To identify the biaxial strain in the (0001) plane giving a mean nearest-neighbour distance of 2.084 Å (tolerance 0.001 Å) for CaGaGeH (P3m1), we performed r2SCAN calculations in GPAW 26.7.0 at several settings. Runs are available at -1, 0, +1 and +2 % and at no other settings.

Starting at 0 %, we obtain 2.094 Å.

Given that stretching a crystal usually moves its atoms apart, and that the value found so far is too high, the search continues at -1 %. The result there is 2.084 Å. This lies within the tolerance, and the search ends here.